Crystals of space group C2 screened for a wanted band gap

We searched 13 crystals of space group C2 for one with a band gap of 0.974 eV, within 0.200 eV. Each candidate was calculated in turn with HSE06@PBE in GPAW 26.7.0. Before these calculations, the structures were relaxed with PBE. For each candidate, the table gives the known mean atomic mass.

<table>
<tr><th>candidate</th><th>mean atomic mass (u)</th></tr>
<tr><td>Mg2WMoO8</td><td>38.03</td></tr>
<tr><td>Mg2Cd2P2BrCl</td><td>56.34</td></tr>
<tr><td>SiSn3S8</td><td>53.39</td></tr>
<tr><td>MgHfTa2O8</td><td>57.72</td></tr>
<tr><td>ZnCdHg4Te6</td><td>145.48</td></tr>
<tr><td>Si2SnS6</td><td>40.80</td></tr>
<tr><td>Ag6TeSCl2</td><td>87.78</td></tr>
<tr><td>SiSn2PbO8</td><td>50.06</td></tr>
<tr><td>Li2TaNbO6</td><td>38.37</td></tr>
<tr><td>Ag6TeSI2</td><td>106.07</td></tr>
<tr><td>Ag6TeSBr2</td><td>96.67</td></tr>
<tr><td>Si9Ge5</td><td>43.99</td></tr>
<tr><td>Au2BiAsO8</td><td>67.15</td></tr>
</table>

The choice of candidates followed a trend from earlier results for crystals of space group C2. In these, the band gap mostly falls as the mean atomic mass rises. The first calculation, for Ag6TeSCl2, gives 1.407 eV. The result exceeds the target. Ag6TeSBr2, with its higher mean atomic mass of 96.67 u, gives 1.292 eV. To lower the result, we chose Ag6TeSI2, whose mean atomic mass is higher (106.07 u). This gives 1.282 eV. The value is too high. The next candidate, ZnCdHg4Te6, has a higher mean atomic mass of 145.48 u and gives 1.122 eV. It is therefore the crystal we were looking for. The search took four runs.